# Matching a target elastic constant C13 within a set of crystals of two elements

Goal: an elastic constant C13 of 134.84 GPa, within 8.00 GPa. Candidates: 15 crystals of two elements. Method: PBEsol in the unnamed plane-wave code, one candidate per run. From earlier calculations, the volume per atom of each candidate is known:

| candidate | volume per atom (Å³) |
|---|---|
| Pd3Mo (I4/mmm) | 14.51 |
| TaPt2 (I4/mmm) | 15.92 |
| RuW (P4/mmm) | 14.54 |
| Zr5Sn3 (P6_3/mcm) | 22.09 |
| NbMo2 (I4/mmm) | 16.00 |
| WN (wurtzite) | 11.55 |
| PdSe (P4_2/m) | 19.47 |
| MgTe (R3m) | 33.38 |
| NbAl3 (I4/mmm) | 15.66 |
| RuGe2 (I4/mcm) | 15.30 |
| InAg5 (R32) | 17.33 |
| La2Ag17 (R-3m) | 19.08 |
| TaAg4 (I4/m) | 16.65 |
| SnO2 (rutile) | 12.18 |
| IrPb (NiAs type) | 20.71 |

Earlier results for crystals of two elements show that a larger volume per atom mostly goes with a lower elastic constant C13. This guides the choice.

We calculate SnO2 first. It gives 143.28 GPa. The result is above the target. Next: a crystal with a larger volume per atom, namely Pd3Mo (14.51 Å³). Result: 190.89 GPa. For Pd3Mo, the value moved the wrong way. The volume per atom alone does not decide the result. We continue. Since the result is too high, we choose a crystal with a larger volume per atom. This is La2Ag17, at 19.08 Å³. Its result is 71.69 GPa. A straight line through the last two results puts the target at a volume per atom of about 16.66 Å³. Of the remaining candidates, TaAg4 comes nearest (16.65 Å³). It gives 135.42 GPa. So this is the crystal we were looking for.